**Finding the biaxial strain in the (001) plane at which Zr3Se2S4 (P-1) reaches a chosen band gap**

The aim here is a band gap of 1.60 eV for Zr3Se2S4 (P-1), accurate to 0.01 eV, and the setting to vary is the biaxial strain in the (001) plane. All runs use HSE06@PBE in GPAW. The geometry of each crystal comes from an earlier relaxation with r2SCAN+D3(BJ). The calculations are limited to a fixed set of settings, namely -0.5, 0, +0.5 and +1 %, and no values in between are available.

The first calculation is done at -0.5 %. It gives 1.57 eV.

The first run used a setting at one end of the available range, and its value came out too low. Only settings on one side remain, so the next run uses +0.5 %. It gives 1.63 eV.

Treating the last two runs as lying on a straight line, the target falls at about 0.00 %. At 0 %, the nearest available setting, we find 1.60 eV.

That lies within the tolerance of the target, so the search ends here.